Task: find the number of layers at which the band gap of GeS (Pnma) reaches 1.503 eV within 0.020 eV, using rVV10 calculations in Quantum ESPRESSO. The search is restricted to the settings 1, 2, 3 and 5 layers.

At 1 layer: 1.749 eV. Since the first run, at an end setting, already gave a value that is too high, only one side is left. Next: 3 layers, giving 1.498 eV. This lies within the tolerance. Done after two runs.